Among 10 crystals that contain oxygen, which one has a density of 3.10 g/cm³, within 0.20 g/cm³? We calculate the density one candidate at a time with r2SCAN+D3(BJ)-ATM in the unnamed plane-wave code.

To guide the choice, this is the mean atomic mass of every candidate, already known:

```
candidate	structure	mean atomic mass (u)
CaSO4	Cmcm	22.7
LaAgO2	P6_3/mmc	69.7
NaMgBO3	C2/c	17.7
Ba4Zr3TiO12	Im-3m	53.1
SiO2	P3_221	20.0
Li3Al2GaO6	C2/m	20.0
TiIrO4	Cmmm	50.7
YAuO2	R-3m	79.5
MoO2	fluorite	42.6
ZrHfGe2O8	Cm	45.2
```

Earlier results for crystals that contain oxygen show that a higher mean atomic mass mostly goes with a higher density, and we use that to pick the next candidate.

Beginning with MoO2, we get a density of 7.16 g/cm³.

The value lies above the target. A crystal with a lower mean atomic mass should help, so NaMgBO3 (17.7 u) is next, giving 3.00 g/cm³.

That matches the target of 3.10 g/cm³, so this is the crystal the search was after.